This search determined the thickness of a film with (001) faces at which the band gap of BaI2 (Pnma) equalled 4.126 eV within 0.030 eV, using PBE in VASP. Only the settings 5.4, 10.8, 16.3 and 21.7 Å were open to calculation.

The first run, at 5.4 Å, gave 4.208 eV. The value from the first run was too high, and that run had already used a setting at the limit of the range. This left settings on one side only. The run with 16.3 Å gave 3.650 eV. The runs at 5.4 Å and 16.3 Å enclosed the target. A run at 10.8 Å, lying between them, gave 4.109 eV. This lay within the tolerance, and no further settings were tried.